The question for ScInO3 (R3c) is which biaxial strain in the (10-10) plane puts its minimum direct gap at 2.71 eV, allowing 0.01 eV either way. We find out with PBEsol calculations in VASP. Only the settings -1.5, -0.75, 0, +0.75 and +1.5 % were available for the calculations.

Starting with 0 %, we get 2.82 eV. This is too high, but a single point does not show the direction, so we make a second run at -1.5 %. The result is 2.88 eV. The last step went the wrong way, so we go to the other side, to +0.75 %. It gives 2.77 eV. From the last two runs, a linear estimate gives about +1.98 %. We take the nearest available setting, +1.5 %, and obtain 2.71 eV. That is close enough to the target of 2.71 eV, and the search stops after four runs.